Find the share of Pt replaced by Ir for which the Poisson's ratio of Pt (fcc) is 0.2423, to within 0.0080. The Poisson's ratio comes from PBEsol calculations in Quantum ESPRESSO. The available settings are 0, 25, 50, 75 and 100 %. There are no runs at any other setting.

The first run is at 25 % and gives 0.3431.

0 % next, since the result is too high and a single run shows no direction. It gives 0.3940.

Draw a straight line through the last two points: it hits the target near 75 %. We take 75 %, the closest setting, and get 0.2756.

A straight line through the last two runs reaches the target at about 96 %. The nearest available setting is 100 %, which gives 0.2409.

That is close enough to 0.2423, within the tolerance, so the search ends after four runs.